Which of 12 crystals of four elements has a longitudinal speed of sound of 3.7 km/s, within 0.1 km/s? This was determined by calculating the longitudinal speed of sound of one candidate at a time in SevenNet 0.13.0 with SevenNet-0.

From earlier calculations, mean nearest-neighbour distance is available for every candidate and is given in the table below.

```
candidate           mean nearest-neighbour distance (Å)
Ba2SrZr3O9 (Pmm2)                                2.2624
LuScPCl (R3m)                                    2.6492
Ba2ZrSnO6 (P4/mmm)                               2.2716
NiCu2PbS4 (I-4)                                  2.2979
Ca3Ta4SnO14 (R-3m)                               2.0744
LaGa2Ag3O6 (C2/m)                                2.0981
AlInB2N4 (P3m1)                                  1.6884
YAlIn2N4 (Cmmm)                                  2.2428
NaBiSeS (Pmn2_1)                                 2.8676
CoCuAuSn (Pmmm)                                  2.7022
ZrHf2NbO8 (P-42m)                                2.0479
Al3InSn2O8 (Cm)                                  1.9246
```

Among crystals of four elements, longitudinal speed of sound mostly falls as mean nearest-neighbour distance rises according to earlier results. This trend was used to pick the next candidate.

The search begins with NaBiSeS. Its longitudinal speed of sound comes out as 3.0 km/s. To bring the result up, CoCuAuSn was tried, having a smaller mean nearest-neighbour distance of 2.7022 Å. It gives 3.5 km/s. A linear estimate from the last two results places the target near a mean nearest-neighbour distance of 2.6360 Å. The closest remaining candidate is LuScPCl, at 2.6492 Å, which gives 3.4 km/s. The rule of thumb fails for LuScPCl, whose result is further from the target. This shows that mean nearest-neighbour distance is not the whole story, and the search continues. As the result is below the target, NiCu2PbS4 was chosen next for its smaller mean nearest-neighbour distance (2.2979 Å). This gives 3.7 km/s. This crystal is thus the one that was sought, found after four runs.